The question is which of 12 crystals that contain oxygen has a density of 8.186 g/cm³, within 0.200 g/cm³. It is answered by calculating the density of the candidates one by one, with LDA+U in GPAW. The table below gives the known mean atomic mass of all candidates.

```
candidate,mean atomic mass (u)
ScFeO3 (P4mm),29.8
GaCuO2 (P6_3/mmc),41.3
BiFeO3 (P4mm),62.6
ScGaCu2O4 (P-6m2),38.2
LiTiO2 (P4/mmm),21.7
FeH2O2 (P-3m1),18.0
GaInCu2O4 (P-3m1),47.0
LiNiO2 (P4/mmm),24.4
LaTiO3 (cubic perovskite),47.0
AlGaCu2O4 (P-3m1),36.0
Ba2NiWO6 (Fm-3m),61.3
VAuO3 (R-3),59.2
```

Earlier results for crystals that contain oxygen show that those with a higher mean atomic mass mostly have a higher density. This is used to guide the choice of the next candidate. The search is started with GaInCu2O4. Its density comes out as 6.523 g/cm³. This result is too low, so a crystal with a higher mean atomic mass is chosen next: BiFeO3, whose mean atomic mass is 62.6 u. It gives 8.238 g/cm³. The crystal that was sought has thus been found.